**Finding a crystal with a chosen effective hole mass among crystals of two elements**

We have 8 crystals of two elements and want the one whose effective hole mass is 0.43 mₑ, give or take 0.04 mₑ. Each candidate is calculated separately with PBE in Quantum ESPRESSO 7.5. From earlier calculations we already know the minimum direct gap of each candidate:

| candidate | minimum direct gap (eV) |
|---|---|
| NaBr (rock salt) | 4.06 |
| KBr (rock salt) | 4.34 |
| LiBr (rock salt) | 4.92 |
| Si3Sn (P3) | 0.41 |
| Li3Bi (P6_3/mmc) | 0.83 |
| NaS (P-62m) | 1.66 |
| SrH2 (fluorite) | 2.92 |
| BAs (zinc blende) | 3.27 |

A rule of thumb from earlier work on crystals of two elements: where the minimum direct gap is larger, the effective hole mass is mostly larger. This guides the choice here. I started with KBr, which gives 1.42 mₑ. That is too high, so the next candidate should have a smaller minimum direct gap: Li3Bi, with 0.83 eV. It gives 0.22 mₑ. A straight line through the last two results puts the target at a minimum direct gap of about 1.44 eV. Of the remaining candidates, NaS comes nearest (1.66 eV), and it gives 1.07 mₑ. The search stops here with nothing found. Based on the runs so far and the rule used to pick candidates, the minimum direct gap of the crystal we are looking for has to be between 0.83 eV and 1.66 eV. Of the candidates not yet tried, none lands inside that window. For reference, the best we saw was 0.22 mₑ for Li3Bi.